## Searching over share of Na replaced by Li for a target lattice parameter a in NaScNCl (R3m)

I looked for the share of Na replaced by Li at which NaScNCl (R3m) has a lattice parameter a of 3.3286 Å, allowing 0.0040 Å either way, and used PBEsol in SIESTA for every run. The available settings are 0, 33.3, 66.7 and 100 %. No runs are possible between or beyond these values.

The search began at 33.3 %, with a result of 3.3521 Å. The value is too high, and one run alone does not show the direction. A second run at 0 % gave 3.3801 Å. Following a straight line through the last two runs leads to about 61 %. The nearest available setting, 66.7 %, gave 3.3282 Å. Since this lies within the tolerance, no further runs were needed. The search took three runs in total.